Calculations with PBEsol in VASP locate the biaxial strain in the (001) plane at which the strain normal to the plane of ZnAlGaS4 (I-4) comes to -2.35 %, accepting a deviation of 0.20 %. We compute this quantity only at -2.4, -1.2, +1.2 and +2.4 %.

Starting at -1.2 %, we obtain a value of 1.15 %. With the current value too high, we turn to +2.4 %, because a crystal that is stretched in a plane usually gets thinner across it. This run yields -2.42 %. This result lies within the tolerance, and the search ends. An interpolation between the calculated points reaches -2.35 % exactly at about +2.33 %.